The aim is to find the biaxial strain in the (001) plane at which the mean nearest-neighbour distance of Sc2Al3InN6 (Cm) reaches 2.0212 Å, within 0.0030 Å. Calculations with PET-OMat-S in UPET are used to answer this. Calculations are available only at -4.5, -3, -1.5 and 0 %, so the question can be answered only for these settings.

Starting at 0 %, the calculation returns 2.0803 Å. Given that stretching a crystal usually moves its atoms apart, and that the present value is too high, the setting −1.5 % follows. Its result is 2.0673 Å.

The direction of the last step was correct, but the target was not reached. Continuing to −3 % gives 2.0423 Å. According to a linear estimate from the last two runs, the target lies at about −4.3 %. A run at the nearest available setting, −4.5 %, gives 2.0216 Å. With this value inside the tolerance, no further runs are needed.